# Picking out one of the crystals of space group Im-3m by its elastic constant C11

The task: find, among 8 crystals of space group Im-3m, a crystal whose elastic constant C11 is 231.8 GPa, within 10.0 GPa. Each candidate gets its own PBEsol calculation in VASP. Previous calculations supply the formation energy for all candidates, which the table shows.

\begin{tabular}{lr}
\hline
candidate & formation energy (eV/atom) \\
\hline
Cs3RbBr4 & -1.8748 \\
Mn3AlNi4 & -0.1443 \\
Nb3W5 & -0.0660 \\
TiAl3Ni4 & -0.6036 \\
Al3Ni4Pt & -0.5879 \\
Cs4ZnCl6 & -1.7549 \\
Ta7Ag & 0.1202 \\
Fe4Co3Pt & 0.0194 \\
\hline
\end{tabular}

Earlier results on crystals of space group Im-3m point to a trend: where the formation energy is higher, the elastic constant C11 is mostly higher. This trend guides the choice.

1. We start with Cs3RbBr4, whose elastic constant C11 comes out at 32.2 GPa.
2. Since the value lies below the target, we move to a higher formation energy and take TiAl3Ni4, at -0.6036 eV/atom. It yields 233.0 GPa.

This is the crystal we are looking for, so the search stops here.